The question is which of 11 crystals that contain sulfur has a band gap of 2.45 eV, within 0.10 eV. The band gap is calculated for one candidate at a time with PBEsol+SOC in VASP. All structures had been relaxed beforehand, with PBE.

The candidates are listed with their known mean atomic mass.

| candidate | structure | mean atomic mass (u) |
|---|---|---|
| Hg2SeS | P3m1 | 128 |
| Cd2SeS | P3m1 | 84 |
| SnS2 | I-42d | 61 |
| Mg2SeS | P3m1 | 40 |
| Zn2SeS | P3m1 | 60 |
| GeSnS2 | P4/mmm | 64 |
| GeS2 | I-42d | 46 |
| SiS2 | I-42d | 31 |
| ZnPb2TeS2 | I4mm | 112 |
| Pb2SeS | P3m1 | 131 |
| HgPb2TeS2 | I4mm | 134 |

Previous calculations on crystals that contain sulfur mostly show a smaller band gap for those with a higher mean atomic mass. The search was guided accordingly.

For Pb2SeS, the first candidate, a band gap of 0.53 eV is calculated. Too low a value is found, so the search moves to a lower mean atomic mass. For SnS2, with 61 u, 1.84 eV is obtained. The result is below the target. GeS2, whose mean atomic mass is lower (46 u), is calculated next, and 2.51 eV is obtained. The target of 2.45 eV is met within the tolerance, so this crystal is the one that was looked for.